Which of the crystals that contain carbon has the wanted maximum atomic spin moment

Which of 13 crystals that contain carbon has a maximum atomic spin moment of 1.67 μB, within 0.09 μB? The maximum atomic spin moment is calculated for one candidate at a time. The calculations use LDA in VASP.

We start from known values. Earlier calculations give the mean nearest-neighbour distance of all candidates, listed here.

| candidate | mean nearest-neighbour distance (Å) |
|---|---|
| NdB4C2 (P4/mmm) | 1.74 |
| MnCoC2O6 (R-3) | 1.45 |
| MnPd3B2C2 (P-6m2) | 1.92 |
| Fe4C (Pm-3m) | 1.97 |
| TaNbCrC3 (P3m1) | 2.13 |
| TaNbCr2CN3 (P4mm) | 2.10 |
| Mn6ZnGeC2 (P4/mmm) | 2.01 |
| Mn2CO (R-3m) | 1.99 |
| LaNdB8C4 (I4/mmm) | 1.75 |
| TiCrCN (P4/mmm) | 2.03 |
| Fe3NiC (Pm-3m) | 1.98 |
| Lu2Fe3NiB4C2 (C222) | 1.83 |
| FeCoC2O6 (R-3) | 1.44 |

For crystals that contain carbon, earlier results link two properties. When the mean nearest-neighbour distance is larger, the maximum atomic spin moment is mostly smaller. The search follows this trend. Mn6ZnGeC2 is calculated first. The result is 1.54 μB. Too low. The next candidate needs a smaller mean nearest-neighbour distance. That is Fe3NiC, at 1.98 Å. Its result is 1.65 μB. This is the crystal we were looking for.